Among 9 crystals of four elements, one with a band gap of 4.78 eV within 0.10 eV is sought. The calculations use HSE06 in VASP, one candidate at a time. All structures come from an earlier relaxation with PBEsol.

The mean atomic mass is already known for each candidate and is listed below.

| candidate | mean atomic mass (u) |
|---|---|
| MgAg2GeS4 (I-42m) | 55.11 |
| ZrHf2TiSe8 (P-42m) | 93.99 |
| Mg4ZrSnO8 (P2/m) | 31.08 |
| TiMnPb2O6 (Fm-3m) | 61.32 |
| MgZnGe2O6 (Cm) | 33.09 |
| MgHg2SeS2 (P3m1) | 94.76 |
| SiGeSnO6 (P2) | 35.05 |
| Al3In3AsP5 (P3m1) | 54.60 |
| LaAl2BiO6 (P4/nbm) | 49.78 |

For crystals of four elements, earlier results indicate that band gap mostly falls where mean atomic mass is higher. The search uses this to pick candidates. The first candidate is LaAl2BiO6, with a band gap of 4.09 eV. The value lies below the target. A candidate with a lower mean atomic mass is needed. SiGeSnO6, at 35.05 u, gives 4.76 eV. Here the result is within the tolerance around the target 4.78 eV, so this is the crystal sought.